Here 16 crystals that contain tin are screened for a minimum direct gap of 2.99 eV, within 0.10 eV. The minimum direct gap of each candidate is computed separately with PBEsol in the unnamed plane-wave code. The table below lists the formation energy for each candidate. The values come from earlier calculations.

```
candidate   structure  formation energy (eV/atom)
BaHfSn2O7        Imma                      -2.362
HfSnS4            I-4                      -0.740
Al4SiSnO10       Amm2                      -2.702
GeSnO4          P-6m2                      -1.368
SnSiO4          P-6m2                      -2.012
Mg2SnS3          Immm                      -1.079
Si4Sn              C2                       0.071
Sn2Sb2O7        Fd-3m                      -1.428
Sn2CO6             C2                      -1.284
BaSnS3       P6_3/mmc                      -1.097
TiSiSn2O8        P3m1                      -2.066
LiTiSnBiO6         R3                      -2.050
Si3SnO8            P1                      -2.430
SrCdSn2P4         I-4                      -0.213
Cd2Sn2AsP3         C2                      -0.092
Cs2Sn2O3         R-3m                      -1.462
```

For crystals that contain tin, earlier results link formation energy and minimum direct gap. Those with a higher formation energy mostly have a smaller minimum direct gap. This relation guides the choice. The search starts with SnSiO4, which gives 2.79 eV. Being below the target, this calls for a candidate with a lower formation energy. TiSiSn2O8, at -2.066 eV/atom, gives 3.04 eV. The target was 2.99 eV, and this result lies within the tolerance. This crystal is therefore the one that was sought.